On the share of Si replaced by Ge required for a given longitudinal speed of sound of Si (diamond)

I searched for the share of Si replaced by Ge that gives Si (diamond) a longitudinal speed of sound of 6.052 km/s, accepting a deviation of 0.200 km/s. All runs used PET-OMAD-S with UPET 0.3.1. No settings other than 0, 37.5, 50, 87.5 and 100 % can be used for the runs.

At 0 %, the calculation gives 8.176 km/s.

With the first run at the end of the available range giving a value that is too high, all remaining settings lie on one side of it. Of these, 37.5 % is tried next and gives 6.328 km/s.

The direction was correct but the step too short, so I went on to 50 %, which gave 5.928 km/s.

This lies within the tolerance, so the search ends here.

By interpolating the calculated results, the setting for exactly 6.052 km/s comes out at approximately 46.1 %.

The full set of runs, in the order in which they were carried out, is given below.

```json
[
  {"share replaced (%)": 0, "longitudinal speed of sound (km/s)": 8.176},
  {"share replaced (%)": 37.5, "longitudinal speed of sound (km/s)": 6.328},
  {"share replaced (%)": 50, "longitudinal speed of sound (km/s)": 5.928}
]
```